Which of the crystals of space group P4/mmm that contain ruthenium has the wanted density

Using PBE in the unnamed code, we calculate the density of candidates from a set of 12 crystals of space group P4/mmm that contain ruthenium, one at a time, until one lies within 0.300 g/cm³ of 6.772 g/cm³. For every candidate, the mean atomic mass is known beforehand and listed here.

```
candidate  mean atomic mass (u)
SrRuN2                       54
ZrRuN2                       55
AlRu5                        89
In4Ru                       112
PdRu2B4                      50
Al3RuN                       39
RbRu2Re3                    141
Co5RuSi6                     47
LiRu                         54
RuBi                        155
PdRu5Si                      91
Zr6RuGe                      90
```

Earlier results for crystals of space group P4/mmm that contain ruthenium show that those with a higher mean atomic mass mostly have a higher density. We use this to guide the choice.

1. We start with RuBi, which gives 13.121 g/cm³.
2. The value is above the target, so we go to a lower mean atomic mass. ZrRuN2, with 55 u, gives 8.680 g/cm³.
3. We are above the target. The next crystal, Al3RuN, has a lower mean atomic mass (39 u) and gives 5.367 g/cm³.
4. Drawing a straight line through the last two points, we expect the target near a mean atomic mass of 46 u. We pick Co5RuSi6 (47 u), the nearest remaining, and get 6.990 g/cm³.

Its value is close enough to 6.772 g/cm³, which makes it the crystal we wanted. The search took four runs.